**Searching crystals that contain sodium for a target effective hole mass**

The search covers 13 crystals that contain sodium and looks for an effective hole mass of 0.38 mₑ ± 0.09 mₑ. Each candidate gets its own r2SCAN calculation in VASP.

Each candidate already has a calculated band gap. The values are these:

| candidate | structure | band gap (eV) |
|---|---|---|
| NaCaP | P-62m | 1.8 |
| Na3BSe3 | C2/c | 2.5 |
| Na2CrO4 | Cmcm | 2.9 |
| NaBiSO | I4_1md | 0.6 |
| NaScSe2O6 | Pnma | 4.3 |
| NaLiTa2Se6 | Amm2 | 1.2 |
| KNa3Te2O6 | P-3 | 3.9 |
| Na2Zn2O3 | P4_32_12 | 1.8 |
| NaTi2BiO6 | R3 | 3.0 |
| Na3VSe4 | I-43m | 0.9 |
| NaYbTe2 | R-3m | 1.6 |
| NaLuSeS | I4_1md | 2.3 |
| Na3ScBr4F2 | I4/mmm | 4.0 |

Earlier results on crystals that contain sodium guide the selection. Where the band gap is larger, the effective hole mass is mostly larger as well.

1. For NaLiTa2Se6, the first candidate, the calculation gives 0.85 mₑ.
2. That is too high, so the next candidate has a smaller band gap: NaBiSO, at 0.6 eV. It gives 0.33 mₑ.

The result matches the target of 0.38 mₑ within the tolerance. This is the crystal the search looks for.